Which biaxial strain in the (010) plane gives Mg2GaAgSe4 (Pmn2_1) a volume per atom of 26.683 Å³? A result within 0.020 Å³ counts as a hit. Runs are made with CHGNet 0.3.0 in the chgnet package. The calculations can be done only at 0, +1.2, +2.4 and +3.6 %.

We begin with 0 %. This gives 26.432 Å³. The last result was too low. The next step follows from the fact that stretching a crystal usually gives it more volume. We therefore try +2.4 %. The run gives 26.689 Å³.

The result agrees with 26.683 Å³ within the tolerance. The search ends after two runs. By interpolation between the runs, the value 26.683 Å³ lies at about +2.34 %.